Search over biaxial strain in the (100) plane for a target maximum zone-centre phonon frequency without LO shift of TiO2 (P4_2/mnm)

The target was a maximum zone-centre phonon frequency without LO shift of 780 cm⁻¹, within 2 cm⁻¹, for TiO2 (P4_2/mnm), to be reached by choosing the biaxial strain in the (100) plane. The calculations were done with PBE in the unnamed code. Only -3, -1.5, 0, +1.5 and +3 % were available as settings for the runs.

The search began at 0 %, which gave 771 cm⁻¹. Since the result was too low and a single run did not show the direction, -3 % was tried next. The value there was 787 cm⁻¹. A linear estimate from the last two runs put the target at about -1.7 %, so the next run was at -1.5 %, the closest setting available. It gave 780 cm⁻¹. This met the target within the tolerance. In all, three runs were made.